Search among 13 crystals of space group Cm for an estimated Vickers hardness of 5.31 GPa, within 0.10 GPa. Each estimated Vickers hardness is calculated separately, with GFN1-xTB in tblite 0.8.0. The table lists the bulk modulus of each candidate. The values come from earlier calculations.

| candidate | bulk modulus (GPa) |
|---|---|
| Al4GaAs5 | 64.5 |
| Al5As4P | 68.0 |
| Si11Sn | 82.4 |
| B4SbAsP2 | 149.2 |
| Si5Ge4SnC2 | 92.2 |
| AlInP2 | 69.4 |
| AlGaInAs3 | 59.9 |
| AlGa6Sb2As5 | 56.7 |
| Al3Ga2InAs3P3 | 62.3 |
| Al5As2P3 | 69.1 |
| Si8Ge3Sn | 78.4 |
| Al4Ga3InAs2P6 | 68.6 |
| Si4Ge5Sn2C | 77.6 |

Among crystals of space group Cm, earlier results link the two properties. When the bulk modulus is higher, the estimated Vickers hardness is mostly higher. The choice follows this.

Start with Al3Ga2InAs3P3. Result: 4.32 GPa.

The result is below the target. So the next pick is Al5As2P3, with a higher bulk modulus of 69.1 GPa. It gives 5.22 GPa.

The tolerance is met, so this is the crystal we wanted.